# The biaxial strain in the (0001) plane needed for a chosen mean nearest-neighbour distance in LaSeF (P6_3/mmc)

The question is at which biaxial strain in the (0001) plane the mean nearest-neighbour distance of LaSeF (P6_3/mmc) reaches 2.6860 Å, within 0.0040 Å. We answer it with PBEsol calculations in VASP. The settings we can actually compute are -1, 0, +1 and +2 %, and no others.

The first run, at 0 %, gives 2.6582 Å.

We are too low at the moment. We know that stretching a crystal usually moves its atoms apart. That points to +2 %, which gives 2.6955 Å.

With the target between 0 % and +2 %, we pick +1 % in the middle range and get 2.6768 Å.

Between +1 % and +2 %, which are neighbours, the result passes through 2.6860 Å. Still, neither run is within the tolerance. We report +1 % as the closest, at 2.6768 Å. A straight line between the two points gives about +1.5 % for the target.